Using PBEsol in GPAW, we look for the share of Si replaced by Ge at which the density of ZrHfCo4Si4 (Cmmm) equals 8.2 g/cm³ to within 0.1 g/cm³. Keep in mind that calculations are available only at 0, 25, 50, 75 and 100 %, so the answer has to be one of these settings.

The first run, at 100 %, gives 9.3 g/cm³.

Result of the first run, at an extreme setting: too high. Settings on one side are therefore excluded, and 50 % is run next. It gives 8.6 g/cm³.

Fitting a straight line to the last two results suggests 21 %. Rounding to the nearest available setting, we run 25 % and get 8.2 g/cm³.

The result lies within the tolerance, and we are done.